Using UPET 0.3.1 with PET-OMat-S, we go through 11 crystals that contain aluminium, one at a time, to find a mean nearest-neighbour distance of 2.289 Å within 0.010 Å. For every candidate, the mean atomic mass is already known and listed here.

| candidate | structure | mean atomic mass (u) |
|---|---|---|
| TiAl4Cu | P4/nmm | 37 |
| La12AlGaAs2 | I4/mmm | 120 |
| Al2Pt | I4/mmm | 83 |
| Al3CuAs2Te2 | P-4m2 | 69 |
| Al4CoCu | I422 | 38 |
| Al3GaSb3As | R3m | 74 |
| Al2GaN3 | P3m1 | 28 |
| Al6Co2NiRu3 | Cmmm | 53 |
| Al3Co2Ni | P-3m1 | 43 |
| AlNi6Bi | Pmm2 | 74 |
| Ti4Al2CN | P-3m1 | 34 |

In earlier results for crystals that contain aluminium, mean atomic mass and mean nearest-neighbour distance mostly rise together: a higher mean atomic mass tends to mean a larger mean nearest-neighbour distance. We start with Al3Co2Ni, whose mean nearest-neighbour distance comes out as 2.470 Å. Since the result is above the target, we pick a crystal with a lower mean atomic mass, namely Al2GaN3 (28 u). It gives 1.912 Å. Drawing a straight line through the two latest results suggests a mean atomic mass of about 38 u. The closest remaining candidate is Al4CoCu (38 u), which gives 2.498 Å. From a straight line through the last two points, the target should sit at a mean atomic mass of about 34 u. Ti4Al2CN, at 34 u, is the closest one left and gives 2.285 Å. With this result within the tolerance, we have found our crystal after four runs in total.